Picking out one of the crystals of two elements by its mean nearest-neighbour distance

The task: find, among 12 crystals of two elements, a crystal whose mean nearest-neighbour distance is 1.1254 Å, within 0.0400 Å. Each candidate gets its own vdW-DF3-opt2 calculation in Quantum ESPRESSO.

We already know the mean atomic mass of every candidate, as the table shows.

| candidate | mean atomic mass (u) |
|---|---|
| AgSn4 (Ccce) | 116.5 |
| H4C5 (P2_1/c) | 7.1 |
| ZnS (zinc blende) | 48.7 |
| Nb3C2 (P-3m1) | 60.5 |
| Cu2O (P4_32_12) | 47.7 |
| AlB2 (P6/mmm) | 16.2 |
| TaB2 (I4_1/amd) | 67.5 |
| WS2 (P6_3/mmc) | 82.7 |
| MoB2 (I4_1/amd) | 39.2 |
| MgTe (wurtzite) | 76.0 |
| Zr3C2 (P-3m1) | 59.5 |
| Cu5Sn (R32) | 72.7 |

The choice follows a trend seen in earlier results for crystals of two elements. Those with a higher mean atomic mass mostly have a larger mean nearest-neighbour distance.

The first candidate is MgTe. It gives 2.7978 Å. We need a lower value, so we choose H4C5, with a lower mean atomic mass of 7.1 u. Its result is 1.1340 Å. So this is the crystal we want. The search takes two runs in total.